**Finding the strain along [100] under uniaxial stress that gives Nb2O5 (Cmmm) a chosen minimum direct gap**

The task is to find the strain along [100] under uniaxial stress at which Nb2O5 (Cmmm) has a minimum direct gap of 2.456 eV, give or take 0.004 eV. We use r2SCAN in VASP 6.6.1 and try one setting after another. It is important to know that the atomic positions and cell shapes came from an earlier relaxation with PBEsol. Only -0.8, 0, +0.8 and +1.6 % are available as settings for the runs, and any answer must be chosen from among them.

A first run at −0.8 % gives us 2.513 eV. Since the first run sat at the edge of the available settings and its value was too high, all remaining candidates lie on one side. Of these, 0 % comes next, and it gives 2.483 eV. Using a straight line through the last two points, we estimate that the target lies at about +0.72 %. The run at +0.8 %, the nearest available setting, yields 2.455 eV. This is close enough to 2.456 eV to count as a match, so no further runs are needed. In total we made three runs.